The task is to bring the volume per atom of TiB2 (P6/mmm) to 8.50 Å³, within 0.02 Å³, by changing the biaxial strain in the (0001) plane. Each run is a PBE calculation in SIESTA. The available settings are -1, 0, +1 and +2 %. Runs at any other setting are not possible.

We begin with 0 % and obtain 8.63 Å³. So far the result is too high. Because stretching a crystal usually gives it more volume, the next setting is -1 %. It gives 8.50 Å³. This is close enough to 8.50 Å³. The search ends after two runs.